Which of 12 crystals that contain fluorine has a mean nearest-neighbour distance of 2.164 Å, within 0.020 Å? To answer this, the mean nearest-neighbour distance is calculated for one candidate at a time with WC in SIESTA 5.4.2. The mean atomic mass of each candidate is already known and is listed below.

| candidate | structure | mean atomic mass (u) |
|---|---|---|
| KMgF3 | cubic perovskite | 24.1 |
| Mg3ZnF8 | C2/m | 24.2 |
| Ba3CaCl4F4 | I4mm | 55.8 |
| Li2AgF3 | P-3m1 | 29.8 |
| Cd2NF | R-3m | 64.5 |
| CsRbHfF6 | P3m1 | 56.8 |
| CsKHfF6 | P3m1 | 51.6 |
| SrCdPF | P4/nmm | 62.5 |
| Mg2ScSe3F | P-6m2 | 49.9 |
| ZrNF | half-Heusler | 41.4 |
| CdF2 | fluorite | 50.1 |
| CsCu2F3 | Cmcm | 52.8 |

In earlier results for crystals that contain fluorine, a larger mean nearest-neighbour distance was mostly found where the mean atomic mass was higher. This relation, limited to crystals that contain fluorine, is used to select candidates.

Beginning with CsKHfF6, the result is 2.192 Å. This is too high, so the next candidate has a lower mean atomic mass: Mg2ScSe3F, with 49.9 u. It gives 2.567 Å. The value for Mg2ScSe3F departs from the target, contrary to expectation from its mean atomic mass. Other factors play a part, and the search proceeds. Since the result exceeds the target, KMgF3 is chosen next for its lower mean atomic mass of 24.1 u. Its value is 2.173 Å. The calculation for KMgF3 gives 2.173 Å, which lies within the tolerance. The search ends here, after three runs.